Among 9 crystals of space group P1, the search looks for a static permittivity of 5.62, within 0.20. Each candidate is calculated in turn with r2SCAN in the unnamed code.

The band gap of each candidate, known from earlier calculations:

```
candidate     band gap (eV)
Ag2H6SeSO10           2.267
ZrSi3Ge2O12           5.133
ScGaSiGeO7            4.648
Na2H6SeSO10           4.804
Si2GeN4               4.334
Mg4SiGeSn2N8          2.575
KNaLi6Pb2O8           1.997
Ti3GeN4O2             2.647
Cs3KTl4O4             1.726
```

Guide for crystals of space group P1, from earlier results: a larger band gap mostly comes with a lower static permittivity.

Mg4SiGeSn2N8 is run first and yields 9.17.

Too high. Next comes ScGaSiGeO7, with a larger band gap of 4.648 eV, giving 10.76.

This runs against the rule of thumb: ScGaSiGeO7 lands further from the target. Band gap is not the only factor. As the result is too high, the search moves to a larger band gap, choosing ZrSi3Ge2O12 (5.133 eV). This gives 5.50.

The match to 5.62 identifies this crystal as the one sought. Three runs were made in all.